The objective was a pressure of -10.2 GPa (tolerance 0.7 GPa) for MgB2 (P6/mmm), adjusted through the isotropic strain. Runs were done in the unnamed plane-wave code with PBEsol. No runs could be made outside the settings -2.5, -2, -1.5, -1, -0.5, +0.5, +1, +1.5, +2, +2.5 and +3 %.

The starting point was +0.5 %. The result was -2.3 GPa. Because compressing the lattice raises the pressure, and because the value so far was too high, the search continued with +2.5 %. This run gave -10.1 GPa. The result met the target of -10.2 GPa within the tolerance, so no further runs were made.